The question is at which pressure the volume per atom of SrSnPb2 (P4/mmm) reaches 29.62 Å³, within 0.05 Å³. Calculations with r2SCAN in GPAW 26.7.0 answer it. Runs are available only at the following settings: 0, 0.5, 1 and 1.5 GPa.

The first run, at 0 GPa, gives 30.36 Å³. The result up to now is too high. The relevant fact is that pressure lowers the volume per atom. This points toward 0.5 GPa. At 0.5 GPa the value is 29.99 Å³.

The last two runs define a straight line. It meets the target at about 1.00 GPa. At 1 GPa, the nearest setting, the value is 29.65 Å³. This value counts as a match for the target of 29.62 Å³. The search ends here.